**Finding the pressure that gives YSe (rock salt) a chosen mean nearest-neighbour distance**

This search looks for the pressure that gives YSe (rock salt) a mean nearest-neighbour distance of 2.8738 Å. The tolerance is 0.0009 Å. Each run uses SevenNet-l3i5 in SevenNet. Only 0, 0.5, 1 and 1.5 GPa can be used. Other settings are not available for runs.

The search starts at 0.5 GPa. The result is 2.8861 Å. The value so far is too high. It is known that pressure usually brings the atoms closer together. The next setting is therefore 1 GPa. It gives 2.8801 Å. The last two runs define a straight line. It meets the target near 1.53 GPa. The run is made at 1.5 GPa, the nearest setting, and gives 2.8743 Å. The run at 1.5 GPa gives 2.8743 Å. That meets the target of 2.8738 Å. The search took three runs.